Our task is to find the biaxial strain in the (001) plane at which Fe3Co (P4/mmm) has an in-plane stress of 1.069 GPa, within 0.300 GPa. We shall do this by running EAM calculations in LAMMPS 22 Jul 2025. Each calculation has to use one of the settings listed here: -1.5, -0.75, +0.75 and +1.5 %.

Our first calculation is at -1.5 %. The result is -2.483 GPa.

At the moment the value is too low. It helps to recall that more stretching needs more tensile stress. Following this, we choose +0.75 %, and the result is 1.258 GPa.

That falls within the tolerance, and the search is complete.

An interpolation between the runs suggests that exactly 1.069 GPa lies at about +0.636 %.